For KNa3Ga6 (I4mm) I wanted the pressure at which the volume per atom reaches 22.298 Å³, within 0.100 Å³. I searched for it with r2SCAN calculations in the unnamed plane-wave code. The available settings are 0, 1.5, 3 and 4.5 GPa. No runs are possible between or beyond these values.

I began with a run at 1.5 GPa and got 23.170 Å³. At this point the result was too high. It is known that pressure lowers the volume per atom, and that told me which side to search on. The next setting was 3 GPa, with a result of 22.322 Å³. Since this lies within the tolerance, no further runs were needed. The search took two runs in total.